Target: mean nearest-neighbour distance of ZnSe (zinc blende) equal to 2.462 Å, tolerance 0.001 Å. Variable: biaxial strain in the (001) plane. Method: AM05. Program: SIESTA 5.4.2. Runs are available only at the following settings: -2, -1, 0, +1 and +2 %.

The first run is made at 0 % and gives 2.468 Å.

Because stretching a crystal usually moves its atoms apart, and the value obtained so far is too high, the search moves to -1 %. This run gives 2.462 Å.

The tolerance is met. No further runs are made.